Using optB88-vdW in CP2K 2026.2, we look for the share of W replaced by Mo at which ZrHfW4 (F-43m) has a density of states near the Fermi level of 0.63 states/eV per atom, give or take 0.01 states/eV per atom. The crystal structures used here had been relaxed beforehand with PBE. The workflow supports runs at 0, 25, 50, 75 and 100 % and at no other settings.

Our first run is at 50 % and gives 0.55 states/eV per atom. This is below the target, and one point is not enough to show which way to move. A second run at 100 % gives 0.63 states/eV per atom. With that, the result is within the tolerance and the search is done.